To find a crystal among 10 crystals that contain indium whose band gap is 0.93 eV, within 0.05 eV, we run r2SCAN calculations in GPAW for one candidate at a time. The crystal structures had been relaxed beforehand with PBEsol. For each candidate, the mean atomic mass is known in advance, as listed here.

| candidate | mean atomic mass (u) |
|---|---|
| GaInSb2 (I-42d) | 107.0 |
| Sc2AlInN4 (Pmmm) | 36.0 |
| GaInN2 (I-42d) | 53.1 |
| AlInGe (P6_3/mmc) | 71.5 |
| InHg (R-3m) | 157.7 |
| LaIn3 (Cu3Au type) | 120.8 |
| GaIn3Te4 (I-42m) | 115.6 |
| AlIn3 (Cu3Au type) | 92.9 |
| K6InAuS4 (R-3) | 56.2 |
| ScAl2InN4 (Pm) | 33.7 |

The choice is guided by a trend seen in earlier results for crystals that contain indium: a higher mean atomic mass mostly comes with a smaller band gap.

We begin with GaIn3Te4, which gives 0.00 eV. The result is too low. Following the rule of thumb, we pick AlInGe, which has a lower mean atomic mass of 71.5 u, and obtain 0.00 eV. That falls short, so a crystal with a lower mean atomic mass is next. For ScAl2InN4, with a mean atomic mass of 33.7 u, we find 2.68 eV. A linear estimate from the last two results suggests a mean atomic mass near 58.4 u. The closest remaining candidate is K6InAuS4, at 56.2 u, which yields 0.90 eV. The result agrees with 0.93 eV within the tolerance, so this is the crystal that was sought.